Adjusting pressure to bring Sb (R-3m) to a target lattice parameter c

Question: at which pressure does the lattice parameter c of Sb (R-3m) reach 10.84 Å, within 0.02 Å? I answer it with PBEsol calculations in Quantum ESPRESSO. The settings available to me are 0, 1, 2, 3 and 4 GPa, and no others.

Run 1, at 1 GPa, gives 10.95 Å. Pressure usually shortens the lattice parameters. With the current value too high, that points me to 3 GPa, and the run there gives 10.73 Å. Taking the last two points as a straight line puts the target at roughly 2.0 GPa, so I go to 2 GPa, the nearest setting. It gives 10.83 Å. That is inside the tolerance, and I need no further runs.